Minimum direct gap of WMo3S8 (P-6m2) as a function of biaxial strain in the (0001) plane

This search determines the biaxial strain in the (0001) plane that brings the minimum direct gap of WMo3S8 (P-6m2) to 1.363 eV (tolerance 0.020 eV). Each run is a PBE calculation in CP2K 2026.2. Crystal structures were taken from earlier PBE+D3(BJ) relaxations. Runs are available only at -2, -1, 0, +1 and +2 %.

The search starts at 0 %, where the value is 1.599 eV. Since the result lies above the target and the direction of change is not yet known, a second run follows at +1 %: 1.484 eV. From the last two runs, a straight line places the target at roughly +2.1 %, so the nearest available setting, +2 %, is run next and gives 1.377 eV. This meets the target of 1.363 eV within the allowed deviation. No further runs are needed.